Target: a density of 2.583 g/cm³ for Na2CO3 (C2/m), with a tolerance of 0.006 g/cm³. The setting to vary is the biaxial strain in the (010) plane, and the calculations use PET-MAD-S 1.6 in UPET 0.3.1. We can only run the calculations at -1, 0, +1 and +2 %.

The first run, at +2 %, gives 2.540 g/cm³.

The value so far is too low. Since stretching a crystal usually lowers its density, we move to +1 %, which gives 2.579 g/cm³. That result is close enough to the target of 2.583 g/cm³, and we stop after two runs.